We want the strain along [001] under uniaxial stress at which NbAl3 (I4/mmm) has a volume per atom of 16.10 Å³, to within 0.02 Å³. The runs use PBEsol in SIESTA. The available settings are 0, +1.2, +2.4 and +3.6 %. There are no runs at any other setting.

At 0 %, the result is 15.67 Å³. The value so far is too low. Since stretching a crystal usually gives it more volume, the next setting to try is +1.2 %, on the side that this points to. It gives 15.81 Å³. Draw a straight line through the last two points: it hits the target near +3.7 %. We take +3.6 %, the closest setting, and get 16.10 Å³. This lies within the tolerance of the target, and the search is done.